The goal is a volume per atom of 13.591 Å³ for Ba2TiNbO6 (P4/mmm), with a tolerance of 0.010 Å³, and the setting we vary is the strain along [100] under uniaxial stress. Each run is a PBE calculation in VASP 6.6.1. The set of possible runs is limited to -2, -1, 0, +1 and +2 %.

We start at 0 % and get 13.630 Å³. The current value is too high. It is known that stretching a crystal usually gives it more volume. Following that, the next setting is -2 %, with a result of 13.496 Å³. A linear estimate from the last two points puts the target near -0.6 %. So we go to -1 %, the closest available setting, and get 13.562 Å³. Here we run out of settings. The target, 13.591 Å³, falls between the results for -1 % and 0 %, which sit next to each other in the list, yet both miss the tolerance. The nearest is -1 % with 13.562 Å³, and a linear estimate between them puts the target at roughly -0.6 %.